Finding the strain along [110] under uniaxial stress that gives PdSe2 (Pa-3) the wanted volume per atom

At what strain along [110] under uniaxial stress does the volume per atom of PdSe2 (Pa-3) come to 19.33 Å³, within 0.01 Å³? This is settled by calculations with UPET 0.3.1 using PET-OMAD-S. Because runs can be performed only at -2.4, -1.6, -0.8 and 0 %, the discussion that follows is confined to these settings.

The first run, at -2.4 %, gives 19.29 Å³. The result so far was too low, and since stretching a crystal usually gives it more volume, the next run used -0.8 %, which gave 19.36 Å³. The last two results, joined by a straight line, point to a setting of about -1.49 %. The nearest one, -1.6 %, gives 19.33 Å³. Since this meets the target of 19.33 Å³ within the tolerance, the search ended here, having required three runs in all.